The search runs over 9 crystals that contain tantalum. The target mean nearest-neighbour distance is 2.570 Å, within 0.030 Å. One candidate at a time gets a PBEsol calculation in VASP. Each candidate comes with a known mean atomic mass. The table shows these values.

```
candidate    structure  mean atomic mass (u)
Ta2ZnO6           C2/m                  58.1
TaZn2      cubic Laves                 103.9
ZrTa2N3          P-6m2                  82.5
ScTaIn2           Cmmm                 113.9
TaGe2Pb           Pmm2                 133.4
TaVBe2B2         P-6m2                  45.3
Ta2Nb3C5          C2/m                  70.1
Ta2AlC            R-3m                 100.2
LaScTa2O8          I-4                  56.1
```

Earlier results give us a hint for crystals that contain tantalum. Those with a higher mean atomic mass mostly have a larger mean nearest-neighbour distance as well. We let this guide the choice.

The search begins with Ta2Nb3C5. Its mean nearest-neighbour distance is 2.206 Å. That is too low. So we want a crystal whose mean atomic mass is higher. We take TaZn2, with a mean atomic mass of 103.9 u. It gives 2.622 Å. The last two results define a straight line. That line reaches the target near a mean atomic mass of 99.7 u. So we take Ta2AlC, at 100.2 u, and get 2.343 Å. Look at the window first. By our rule and the results, the mean atomic mass we want sits between 100.2 u and 103.9 u. Now look at what is left to try. Nothing untried lands between those two values. The nearest result came from TaZn2, with 2.622 Å.